Suppose we need RbKY2Cd2As4 (Cm) with a density of 5.560 g/cm³, within 0.010 g/cm³. Which biaxial strain in the (001) plane achieves this? Calculations with PET-OMAD-S+D3(BJ) in UPET will tell. Calculations are available only at the following settings: -1.5, 0, +1.5 and +3 %.

At +1.5 %, the first result is 5.362 g/cm³. So far the result is too low. We know that stretching a crystal usually lowers its density. Following that, the next run uses -1.5 % and yields 5.555 g/cm³. We have reached the target of 5.560 g/cm³ within the tolerance, so we stop.